Objective: the pressure at which CaAl2 (cubic Laves) has a melting point of 1593.50 K, to within 9.00 K. Method: PBEsol as implemented in VASP 6.6.1. Melting was simulated with a machine-learned potential, and the result corrected to PBEsol. Calculations are available only at the following settings: 0, 0.5, 1 and 2 GPa.

The first run, at 1 GPa, gives 1514.94 K. Too low. To determine the trend, a second run is made at 0.5 GPa, yielding 1470.28 K. The linear estimate is 1.88 GPa. The nearest setting, 2 GPa, is calculated next and gives 1594.84 K. This lies within the tolerance, and the search ends.